The target is a Fermi velocity of 7.861 ×10⁵ m/s (within 0.060 ×10⁵ m/s) for Si3C (R3m). Calculations with LDA (VWN) in FLEUR locate the required strain along [0001] under uniaxial stress. Before the present calculations, each structure was relaxed with PBEsol. We considered exclusively the values -3, -2, -1 and 0 %.

The first run, at 0 %, gives 8.201 ×10⁵ m/s.

Here the first setting, taken from one end of the range, gave too high a result. Consequently, the search moves to -2 %, which gives 7.509 ×10⁵ m/s.

Next comes -1 %, the setting closest to the linear estimate of about -1.0 %. It gives 7.857 ×10⁵ m/s.

Since this matches the target of 7.861 ×10⁵ m/s within the tolerance, no further runs are needed.